# A wanted lattice parameter a for Bi2Sb2Se3S3 (Cm): finding the right share of Se replaced by Te

At which share of Se replaced by Te does the lattice parameter a of Bi2Sb2Se3S3 (Cm) come to 4.1863 Å, within 0.0070 Å? This is found out here by a series of calculations with PBE+D3, carried out in CP2K. Runs are restricted to a fixed set of settings, namely 0, 33.3, 50, 83.3 and 100 %.

The search is started at 50 %, where 4.1185 Å is obtained. Here the result lies too low. To find out which way to go, a second run is needed, and it is made at 100 %. A value of 4.1865 Å is obtained. The result is close enough to the target, 4.1863 Å, and no further runs are needed. In total, two runs were made. When the results of the runs are interpolated, a setting of about 99.9 % is found for exactly 4.1863 Å.